At which biaxial strain in the (001) plane does the strain normal to the plane of KFeSe2 (C2/c) equal -0.49 %, within 0.05 %? r2SCAN calculations in VASP are used to answer this. Runs are available at -1.5, -0.75, +0.75 and +1.5 % and at no intermediate or further settings.

At -1.5 %, the first calculation gives 0.53 %. The result so far is too high. Since a crystal that is stretched in a plane usually gets thinner across it, the next run used -0.75 %, which gave 0.24 %.

Since the value moved toward the target but did not reach it, the next run is at +0.75 %, further in the same direction. It gives -0.26 %. Drawing a straight line through the last two points puts the target near +1.44 %. The run at +1.5 %, the nearest available setting, gives -0.50 %. Since this is close enough to -0.49 %, the search is complete.

For reference, the runs described above are collected in the table below in the order in which they were made.

| strain (%) | normal strain (%) |
|---|---|
| -1.5 | 0.53 |
| -0.75 | 0.24 |
| 0.75 | -0.26 |
| 1.5 | -0.50 |